**Pressure as a means to set the elastic constant C13 of Os (hcp)**

Using VASP 6.6.1 with PBEsol, we search for the pressure that brings the elastic constant C13 of Os (hcp) to 252.89 GPa within 1.00 GPa. Calculations are available only at 0, 1.5, 3 and 6 GPa.

The first run, at 0 GPa, gives 248.23 GPa. Since the first run used an end setting and fell short, the remaining candidates lie on one side only. The next run, at 1.5 GPa, gives 253.20 GPa. The target is reached at 1.5 GPa, with 253.20 GPa.